Which pressure puts the mean nearest-neighbour distance of V (bcc) at 2.47 Å, within 0.01 Å? Calculations with PET-OMAD-S in UPET 0.3.1 settle it. Runs are only available at 0, 5, 10 and 20 GPa.

The first run, at 0 GPa, gives 2.56 Å.

Since pressure usually brings the atoms closer together and the value so far is too high, 5 GPa is the next setting to try. It gives 2.54 Å.

A straight line through the last two runs reaches the target at about 22.5 GPa. The nearest available setting is 20 GPa, which gives 2.47 Å.

2.47 Å at 20 GPa is close enough to 2.47 Å. That took three runs.